Identifying which of the crystals of space group R32 that contain fluorine meets a set density

Among 8 crystals of space group R32 that contain fluorine, a crystal with a density of 4.818 g/cm³, within 0.080 g/cm³, was sought. Candidates were calculated one after another using PBE in VASP 6.6.1.

Each candidate is listed below with its mean atomic mass, which was known before the search.

```
candidate   mean atomic mass (u)
RbMg2BO3F2                 25.65
RbHg2BO3F2                 64.83
Be2TlBO3F2                 35.47
RbZn2BO3F2                 34.78
RbCd2BO3F2                 45.23
NaBe2BO3F2                 15.31
CsBe2BO3F2                 27.53
RbBe2BO3F2                 22.26
```

Candidates were picked using a trend seen in earlier results for crystals of space group R32 that contain fluorine, where those with a higher mean atomic mass mostly showed a higher density. For the first candidate, CsBe2BO3F2, the calculated density was 3.226 g/cm³. The value was too low. The search moved to a higher mean atomic mass with RbCd2BO3F2 (45.23 u), which gave 3.457 g/cm³. Since the last result fell short of the target, RbHg2BO3F2 was tried next, as its mean atomic mass of 64.83 u was higher. It gave 4.851 g/cm³. Its result lay close enough to the target of 4.818 g/cm³, so this was the crystal that was looked for.